This search covers 10 crystals that contain sulfur. The aim is a density of 7.068 g/cm³, within 0.200 g/cm³, calculated with LDA in VASP, one crystal after another. The table below gives the mean atomic mass, known in advance, for each candidate.

| candidate | mean atomic mass (u) |
|---|---|
| HgS (P3_221) | 116 |
| CdPbS2 (R-3m) | 96 |
| Tl2S (CdI2 type) | 147 |
| Zr2Se3S (Pm) | 75 |
| BaS (zinc blende) | 85 |
| MnS (CsCl type) | 43 |
| CdPbS2 (P4/mmm) | 96 |
| MgZn3S4 (P-43m) | 44 |
| SnS (CsCl type) | 75 |
| ZnS (P6_3/mmc) | 49 |

For crystals that contain sulfur, earlier results link a higher mean atomic mass to a higher density in most cases. That guides which candidate comes next.

The calculation for MgZn3S4, our first pick, gives 3.744 g/cm³. The result lies below the target. Next is CdPbS2 (R-3m), whose mean atomic mass is higher (96 u), and it yields 7.257 g/cm³. That settles it. This crystal is the one sought, found after two runs.